We want to find the biaxial strain in the (001) plane at which the volume per atom of MgVBiO5 (P2_1/c) comes to 13.93 Å³, to within 0.02 Å³, using PBEsol calculations in VASP. The setup allows runs at 0, +0.8, +1.6 and +2.4 % only, and nothing in between.

The search begins at 0 %, with a result of 13.88 Å³. Our current value was too low. Physics helps here: stretching a crystal usually gives it more volume. That fixes the side of the next setting, +1.6 %, and the run there gave 14.13 Å³. The target is now bracketed by 0 % and +1.6 %. A run at +0.8 %, in between, gives 14.00 Å³. Settings 0 % and +0.8 % sit next to each other and their results enclose the target of 13.93 Å³. Neither is close enough to count. The nearer one is 0 %, which gave 13.88 Å³. Drawing a straight line between the two results, the target would be met at roughly +0.33 %.